This section describes a search for the biaxial strain in the (001) plane at which the calculated volume per atom of BaSrZrSnO6 (F-43m) equals 13.967 Å³ within 0.020 Å³. All runs used PBEsol as implemented in GPAW. Runs are available at -0.8, 0, +0.8 and +1.6 % and at no other settings.

The initial setting of -0.8 % results in 13.816 Å³.

Given that stretching a crystal usually gives it more volume, and that the value found so far is too low, the search continues at +0.8 %. The result there is 14.137 Å³.

From the last two runs, a linear estimate puts the target at approximately -0.05 %. At 0 %, the closest available setting, the value is 13.975 Å³.

This lies within the tolerance, and the search ends here.